### Finding the biaxial strain in the (10-10) plane that gives Ga2O3 (R-3c) a chosen mean nearest-neighbour distance

This section looks for the biaxial strain in the (10-10) plane that gives Ga2O3 (R-3c) a mean nearest-neighbour distance of 1.8867 Å, allowing a tolerance of 0.0020 Å. The calculations were carried out with PBEsol in the unnamed plane-wave code. The calculations were limited to the settings -3.6, -2.4, -1.2 and 0 %. Any answer therefore refers to one of these values rather than to a point in between.

A first run was made at 0 %, and the result is 1.9309 Å.

It is known that stretching a crystal usually moves its atoms apart. As the result up to this point was too high, this pointed towards -2.4 %, which gave 1.9012 Å.

A linear estimate from the last two runs puts the target at roughly -3.6 %, so the next run was at -3.6 %, the closest setting available. It gives 1.8877 Å.

This lies close enough to the target of 1.8867 Å, and the search was therefore stopped after three runs.